So here's the problem: for MgCdSiGeO6 (R3), what biaxial strain in the (0001) plane gives a minimum direct gap of 3.077 eV, to within 0.040 eV? We'll work it out with PBEsol+D3 calculations in GPAW 26.7.0. One thing to keep in mind: the structures were relaxed beforehand with a different method, r2SCAN. The set of possible runs is limited to -3, -1.5, 0, +1.5 and +3 %.

At 0 %, the first calculation comes out at 3.300 eV. That's too high, but one run doesn't tell us which way to go, so we try +3 % next. It gives 2.814 eV.

A linear estimate from the last two points puts the target near +1.4 %. So we go to +1.5 %, the closest available setting, and get 3.075 eV. That meets the target of 3.077 eV within the tolerance. The search took three runs in total.